The search covers 14 crystals of space group Pmm2, looking for a formation energy of -3.2260 eV/atom within 0.1000 eV/atom, and each candidate is calculated individually with PBEsol in the unnamed code. The table below gives the mean atomic mass of each candidate, which is already available.

```
candidate	mean atomic mass (u)
Hf3Nb	157
Hf3SiGe2Sn2O16	50
CuAu2Pd3Sn2	127
In2CuPd3Sn2	106
AgPtW2	168
BaSrHfTiO6	55
Sr2ZrTiO6	41
Cs2Pb2IBr2Cl3	107
In3As2P	88
NbV2WSi4	61
Cd2AgAu	132
FeNi4Pd2Pt	87
Ba2TaBiO6	76
TiGa2InSb4	99
```

In earlier results for crystals of space group Pmm2, those with a higher mean atomic mass have mostly had a higher formation energy as well, and this guides the choice here.

NbV2WSi4 was calculated first and gives a formation energy of -0.3125 eV/atom. That is too high, so the next candidate should have a mean atomic mass that is lower: Hf3SiGe2Sn2O16, with 50 u. It gives -2.4256 eV/atom. A straight line through the last two results puts the target at a mean atomic mass of about 46 u. Of the remaining candidates, Sr2ZrTiO6 comes closest at 41 u, and it gives -3.2745 eV/atom. This crystal fits the requirement, so no further candidates need to be checked.